Among 10 crystals of space group Pm, I searched for one with a minimum direct gap of 3.1 eV, within 0.2 eV. The calculations used GLLB-SC in GPAW, one candidate per run. Before these calculations, the structures were relaxed with r2SCAN. This table lists the known mean atomic mass of every candidate.

```
candidate    mean atomic mass (u)
Zn2Cd2Se3S                   78.1
Ti3GeO8                      28.7
Zn3PbTe2Se2                 102.1
HfTi3O8                      37.5
HfTi2SiO8                    35.9
Ta2NbVO10                    47.6
Sn4Te2SeS                   105.1
Zn2Pb2Se3S                  101.8
HfSi4GeN8                    34.0
Cd3HgSe4                    106.7
```

Earlier results tell us something about crystals of space group Pm. When the mean atomic mass is higher, the minimum direct gap is mostly smaller. I relied on that. Zn3PbTe2Se2 came first. Its minimum direct gap is 1.6 eV. Too low, so I picked Zn2Cd2Se3S, whose mean atomic mass is lower at 78.1 u. Its result is 1.9 eV. The value is too low. Next came Ta2NbVO10, with a lower mean atomic mass of 47.6 u. That gives 3.0 eV. That settles it, after three runs in total.